Among 14 crystals that contain hafnium, which one reaches a band gap of 2.88 eV, within 0.10 eV? Candidates are calculated one by one with r2SCAN+rVV10 in the unnamed plane-wave code. Here is the formation energy for each candidate, taken from earlier calculations:

```
candidate   structure  formation energy (eV/atom)
SrHfTiPbO6       Pmmm                     -3.1317
HfSi6C7           R3m                     -0.2649
ZrHf3S8         P-3m1                     -1.8818
Sr2HfSnO6      P4/mmm                     -3.1114
HfNb2GeO8        Pmm2                     -2.6454
Hf2TaSi2       P4/mbm                     -0.8568
HfNb3O8          Immm                     -3.0357
CaHfAl2O6      P4/mmm                     -3.2641
BaHfAl2O6         R32                     -3.2150
HfNbV2N4         P3m1                     -1.3838
Hf3N2O3          Cmcm                     -3.0019
CaHfN2       I4_1/amd                     -1.7773
Mg4HfTiO8        C2/m                     -3.2395
Hf2SeS3          P3m1                     -1.7962
```

Earlier results for crystals that contain hafnium show that those with a higher formation energy mostly have a smaller band gap, which helps guide the choice.

For BaHfAl2O6, the first candidate, the calculation gives 3.78 eV.

Since the result is above the target, I picked HfNb2GeO8, with a higher formation energy of -2.6454 eV/atom, and got 0.00 eV.

A straight line through the last two results puts the target at a formation energy of about -3.0794 eV/atom. Of those left, Sr2HfSnO6 comes nearest (-3.1114 eV/atom), and it gives 3.57 eV.

The last two results, joined by a straight line, reach the target at a formation energy of about -3.0213 eV/atom. So next is HfNb3O8, with -3.0357 eV/atom, giving 0.00 eV.

Unfortunately the search came up empty. What I have so far, combined with the rule used to pick candidates, says the wanted formation energy lies between -3.1114 eV/atom and -3.0357 eV/atom. None of the untried candidates falls in that range. Closest was Sr2HfSnO6, at 3.57 eV.